For TlPbI3 (cubic perovskite), the question is which pressure yields a minimum direct gap of 1.17 eV within 0.06 eV. Calculations with rVV10, carried out in VASP 6.6.1, provide the answer. It should be kept in mind that the calculations were restricted to 0, 2, 4 and 6 GPa.

The search opens with a run at 0 GPa, which gives 1.28 eV.

Starting from an end setting, the search obtained a value above the target, so only settings on the opposite side remain under consideration. Of these, 2 GPa is taken next and gives 0.98 eV. The search ends without a suitable setting. The target, 1.17 eV, falls between the results for 0 GPa and 2 GPa, two adjacent settings, and neither lies within the tolerance. The nearer result is that of 0 GPa, at 1.28 eV. Interpolating linearly between them suggests the target would be reached near 0.7 GPa.